The task is to find, among 15 crystals that contain cobalt, a crystal whose density of states near the Fermi level is 0.32 states/eV per atom to within 0.04 states/eV per atom. I run LDA calculations in GPAW for one candidate after another. I start from the mean nearest-neighbour distance of each candidate, known from earlier calculations:

| candidate | mean nearest-neighbour distance (Å) |
|---|---|
| Fe2CoGe (F-43m) | 2.415 |
| CoPtO2 (R-3m) | 1.896 |
| NbCoIrRu (Pmmm) | 2.640 |
| VCoTe4 (Cmmm) | 2.506 |
| CoNiSiGe (Pmc2_1) | 2.262 |
| CoNiB2 (P4/mmm) | 2.119 |
| TaCo6W (P-6m2) | 2.437 |
| VCoO4 (Cmmm) | 1.844 |
| CoPtSiGe (Pmn2_1) | 2.329 |
| V2Co (antifluorite) | 2.350 |
| GaFeCo2 (Heusler) | 2.420 |
| CoNiSi2 (P4/mmm) | 2.378 |
| Co3Au (Cu3Au type) | 2.559 |
| CaCo2Ge2 (I4/mmm) | 2.437 |
| Ta3Co3Si2Ge (P-6) | 2.408 |

For crystals that contain cobalt, earlier results suggest that the density of states near the Fermi level is mostly higher where the mean nearest-neighbour distance is larger. I let this guide the search.

The first candidate is Fe2CoGe. Its density of states near the Fermi level comes out as 0.54 states/eV per atom.

To bring the value down, I go to a crystal with a smaller mean nearest-neighbour distance: CoNiSiGe (2.262 Å). It gives 0.35 states/eV per atom.

So this is the crystal the search was after, and I stop here.